Matching a wanted ionisation energy within a set of films that contain cadmium

Here we search 10 films that contain cadmium for an ionisation energy of 4.8 eV, allowing 0.1 eV. The calculations use r2SCAN in VASP 6.6.1 and treat one candidate at a time. For reference, we list the mean nearest-neighbour distance of each candidate. These values come from earlier calculations.

```
candidate          crystal structure   film  mean nearest-neighbour distance (Å)
MgZnCd3Te5(11-20)                R3m  4.5 Å                                 2.70
Cd2TeSe(11-20)                  P3m1  4.4 Å                                 2.63
CdO(110)                 zinc blende  5.4 Å                                 2.12
CdCl2(001)                      Pnnm  5.8 Å                                 2.46
ZnCdHgTe3(010)                  Imm2  6.7 Å                                 2.71
Cd4HgS5(11-20)                   R3m  8.3 Å                                 2.49
Cd2HgS3(11-20)                  P3m1  6.2 Å                                 2.49
Cd5Se2S3(100)                  I-4m2  8.4 Å                                 2.53
BeCd4Te3Se2(010)                  Cm  8.7 Å                                 2.53
CdSb(001)                       Pbca  8.5 Å                                 2.81
```

Among films that contain cadmium, a larger mean nearest-neighbour distance has mostly gone together with a lower ionisation energy in earlier results. This helps us decide which candidate to try next.

We start the search with ZnCdHgTe3(010) and obtain 5.3 eV.

Since the value is too high, the next candidate should have a larger mean nearest-neighbour distance. We take CdSb(001), with 2.81 Å, which gives 4.7 eV.

With this, the target of 4.8 eV is met, and the search among the crystals ends.